To find the biaxial strain in the (0001) plane at which TaN (P-62m) attains an in-plane stress of 14.7 GPa, within 2.0 GPa, we performed a series of AM05 calculations with SIESTA. Since runs are possible only at -3, -1.5, +1.5 and +3 %, the answer is restricted to these values.

An initial calculation at +3 % yields 19.4 GPa. It is known that more stretching needs more tensile stress. As the current result was too high, this pointed to -1.5 % as the next setting, and the run there gave -11.1 GPa. Since the target falls between the values obtained at -1.5 % and +3 %, we chose +1.5 %, which lies between them, and obtained 10.3 GPa. Between the neighbouring settings +1.5 % and +3 % the result passes the target of 14.7 GPa, yet neither setting gives a value within the tolerance, so the search concluded without a match. The nearer result belongs to +1.5 % (10.3 GPa), and interpolating linearly suggests the target would be met at about +2.2 %.